**Tuning GeSe (single layer) to a wanted lattice parameter b by varying the share of Se replaced by Te**

To find the share of Se replaced by Te that brings the lattice parameter b of GeSe (single layer) to 4.314 Å (within 0.006 Å), I ran a series of PBE calculations with GPAW. Only the following settings are available for the runs: 0, 25, 50, 75 and 100 %.

The first run, at 75 %, gives 4.353 Å. Too high, but a single run doesn't show the trend. A second run at 100 % gives 4.375 Å. Fitting a straight line to the last two runs suggests 31 %. The closest setting on offer is 25 %, and the result is 4.315 Å. That is within the tolerance, so the search stops here.